Finding the pressure that gives Zn4TeSe2S (Pmm2) the wanted minimum direct gap

At which pressure does the minimum direct gap of Zn4TeSe2S (Pmm2) come to 0.982 eV, within 0.010 eV? We answer this with PBEsol calculations in Quantum ESPRESSO 7.5. The workflow supports runs at 0, 1, 2 and 4 GPa and at no other settings.

The first run, at 0 GPa, gives 0.924 eV.

A first run at the outermost setting gave a value that was too low. The only way to go from there is toward the other end, so we tried 2 GPa next and got 1.024 eV.

A linear estimate based on the last two runs gives about 1.2 GPa. The closest available choice is 1 GPa, which yields 0.976 eV.

With that, the result is within the tolerance and the search is done.